We wish to determine the biaxial strain in the (001) plane for which Si5GeN8 (Pm) has a minimum direct gap of 3.949 eV, allowing a tolerance of 0.030 eV. Each trial is a calculation with PBE, carried out in VASP. The admissible settings for a run are 0, +1.5, +3 and +4.5 %. No other values can be treated.

The first run, at +3 %, gives 3.713 eV.

Because the value is too low and its dependence on the setting is not yet known, a second run follows at +1.5 %. It gives 3.932 eV. This value is close enough to 3.949 eV, and the search is complete after two runs.